The task is to find the biaxial strain in the (0001) plane at which KGdTeSe (R3m) has a mean nearest-neighbour distance of 3.076 Å. A result within 0.001 Å counts. We use MACE-MPA-0+D3(BJ) in MACE 0.3.16. Keep in mind that we cannot pick any setting we like. Runs exist for 0, +0.75, +1.5 and +2.25 % and nothing else.

We begin with a run at 0 %. It returns 3.058 Å. Physics tells us that stretching a crystal usually moves its atoms apart. The value is too low, so we step to +0.75 %. The result is 3.067 Å. Fit a straight line to the last two points. The target falls at roughly +1.50 %. So we run at +1.5 %, the nearest setting. We get 3.076 Å. That meets the target of 3.076 Å. The answer is +1.5 %, with 3.076 Å. It took three runs.